For CdCN2 (R-3m), find the biaxial strain in the (0001) plane at which the birefringence comes to 0.659 within 0.001. Each run is a calculation with r2SCAN+D3(BJ)-ATM in the unnamed code. Runs can be done only at -1, -0.5, 0, +0.5 and +1 %.

A first calculation at -0.5 % yields 0.655.

That is too low, and one run alone does not show which way to go, so a second run is made at +0.5 %. It gives 0.647.

The straight line through the last two points meets the target near -1.00 %. Next, then, is -1 %, with 0.659.

Here the result meets the target of 0.659 within the tolerance, and the search is finished.

All runs described above are listed below in the order in which they were made.

| strain (%) | birefringence, extraordinary less ordinary index |
|---|---|
| -0.5 | 0.655 |
| 0.5 | 0.647 |
| -1 | 0.659 |